Al3AsP2 (P3m1): reaching a set density by adjusting biaxial strain in the (0001) plane

This part concerns Al3AsP2 (P3m1). Using PET-OMAD-S calculations in UPET 0.3.1, I search for the biaxial strain in the (0001) plane at which its density is 2.843 g/cm³, give or take 0.008 g/cm³. I can only run calculations at the following settings: -3.6, -2.4, -1.2 and 0 %.

At -2.4 % I get 2.937 g/cm³. The value so far was too high. Since stretching a crystal usually lowers its density, I moved to 0 %, on the side this points to, and obtained 2.838 g/cm³. This meets the target within the tolerance, so I concluded the search after two runs. To reach exactly 2.843 g/cm³, the interpolated setting would be about -0.12 %.